To find which of 10 crystals of space group I-42d has a maximum zone-centre phonon frequency without LO shift of 500.45 cm⁻¹ within 20.00 cm⁻¹, I calculated the candidates one by one with MACE-MPA-0 in MACE 0.3.16.

The mean nearest-neighbour distance of each candidate is known from earlier calculations and is listed below.

```json
[
  {"candidate": "CuSnP2", "mean nearest-neighbour distance (Å)": 2.358},
  {"candidate": "AlAuSe2", "mean nearest-neighbour distance (Å)": 2.486},
  {"candidate": "CdSiAs2", "mean nearest-neighbour distance (Å)": 2.467},
  {"candidate": "Mg2GeO4", "mean nearest-neighbour distance (Å)": 1.841},
  {"candidate": "BeSnP2", "mean nearest-neighbour distance (Å)": 2.278},
  {"candidate": "MgGeP2", "mean nearest-neighbour distance (Å)": 2.395},
  {"candidate": "MgGeBi2", "mean nearest-neighbour distance (Å)": 2.807},
  {"candidate": "KInSe2", "mean nearest-neighbour distance (Å)": 2.790},
  {"candidate": "BePbN2", "mean nearest-neighbour distance (Å)": 1.898},
  {"candidate": "Al2CO", "mean nearest-neighbour distance (Å)": 1.940}
]
```

Earlier results for crystals of space group I-42d show that those with a larger mean nearest-neighbour distance mostly have a lower maximum zone-centre phonon frequency without LO shift. I used this to guide the choice of the next candidate.

The maximum zone-centre phonon frequency without LO shift of BePbN2, the first candidate, is 595.47 cm⁻¹.

To bring the result down, I turned to Al2CO, which has a larger mean nearest-neighbour distance of 1.940 Å. Its result is 815.13 cm⁻¹.

Contrary to expectation, Al2CO ends up further from the target, a reminder that the mean nearest-neighbour distance is not all that counts. I continued from this point. Since the result exceeds the target, the next candidate has a larger mean nearest-neighbour distance. I took AlAuSe2 (2.486 Å) and obtained 322.34 cm⁻¹.

A straight line through the last two results puts the target at a mean nearest-neighbour distance of about 2.289 Å. Of the remaining candidates, BeSnP2 comes nearest (2.278 Å), and it gives 510.14 cm⁻¹.

The search therefore ends here, with this crystal as the one sought.